### Formation energy across crystals of space group Amm2 that contain sulfur: search for a target value

This search goes through 10 crystals of space group Amm2 that contain sulfur, calculating the formation energy of each in turn with PBE in VASP, until one reaches -0.60 eV/atom within 0.01 eV/atom. The volume per atom of each candidate is known from earlier calculations, as listed below.

<table>
<tr><th>candidate</th><th>volume per atom (Å³)</th></tr>
<tr><td>MgCd2HgS4</td><td>25.515</td></tr>
<tr><td>Ag4SeS</td><td>23.664</td></tr>
<tr><td>Hf3P2Se2S</td><td>20.363</td></tr>
<tr><td>ZrTiS3O</td><td>18.472</td></tr>
<tr><td>MgCdSn2S4</td><td>29.286</td></tr>
<tr><td>RbNa2S3</td><td>27.681</td></tr>
<tr><td>TiPbS3</td><td>23.665</td></tr>
<tr><td>KNa2S3</td><td>25.869</td></tr>
<tr><td>Na2LiS3</td><td>21.119</td></tr>
<tr><td>CsNa2S3</td><td>31.006</td></tr>
</table>

Among crystals of space group Amm2 that contain sulfur, earlier results show that a larger volume per atom mostly goes with a higher formation energy, and the choice follows this.

For Hf3P2Se2S, the first candidate, the formation energy is -0.97 eV/atom.

With the value too low, TiPbS3 is tried next for its larger volume per atom of 23.665 Å³. Result: -0.84 eV/atom.

Drawing a straight line through the last two points suggests a volume per atom of roughly 29.761 Å³, so MgCdSn2S4 (29.286 Å³) is next. It gives -0.60 eV/atom.

With a result matching -0.60 eV/atom, this crystal is the one looked for. It took three runs.